Here is how I searched the 12 crystals with the Heusler structure that contain cobalt for one with a formation energy of -0.2745 eV/atom, to within 0.0300 eV/atom. Each formation energy was calculated separately with PBE in VASP 6.6.1.

The table below lists the mean nearest-neighbour distance of each candidate, taken from earlier calculations.

```json
[
  {"candidate": "MgFeCo2", "mean nearest-neighbour distance (Å)": 2.5160},
  {"candidate": "VCo2Ge", "mean nearest-neighbour distance (Å)": 2.4983},
  {"candidate": "CoAg2Pb", "mean nearest-neighbour distance (Å)": 2.9068},
  {"candidate": "FeCo2Ge", "mean nearest-neighbour distance (Å)": 2.4840},
  {"candidate": "Cr2GaCo", "mean nearest-neighbour distance (Å)": 2.5506},
  {"candidate": "MnCo2Ge", "mean nearest-neighbour distance (Å)": 2.4818},
  {"candidate": "CoCu2Ru", "mean nearest-neighbour distance (Å)": 2.5294},
  {"candidate": "TiAl2Co", "mean nearest-neighbour distance (Å)": 2.6246},
  {"candidate": "TiCo2Bi", "mean nearest-neighbour distance (Å)": 2.6966},
  {"candidate": "VCo2Pb", "mean nearest-neighbour distance (Å)": 2.6520},
  {"candidate": "VCo2Sn", "mean nearest-neighbour distance (Å)": 2.6059},
  {"candidate": "VCo2Si", "mean nearest-neighbour distance (Å)": 2.4554}
]
```

Earlier results for crystals with the Heusler structure that contain cobalt show that those with a larger mean nearest-neighbour distance mostly have a higher formation energy, and I used this to guide the choice. For VCo2Sn, the first one I calculated, the result was -0.0841 eV/atom. To bring the value down, the next candidate needed a smaller mean nearest-neighbour distance, so I took CoCu2Ru (2.5294 Å), which gave 0.3891 eV/atom. Contrary to the rule of thumb, CoCu2Ru took the value further from the target, which shows that the mean nearest-neighbour distance does not decide everything. The search went on nonetheless. Being too high, the result pointed to a crystal with a smaller mean nearest-neighbour distance. That was VCo2Si, at 2.4554 Å, with a result of -0.4410 eV/atom. On a straight line through the previous two points the target falls at a mean nearest-neighbour distance of about 2.4702 Å. Taking the nearest candidate left, MnCo2Ge (2.4818 Å), gave -0.2592 eV/atom. That matches -0.2745 eV/atom, so this crystal is the one the search was after.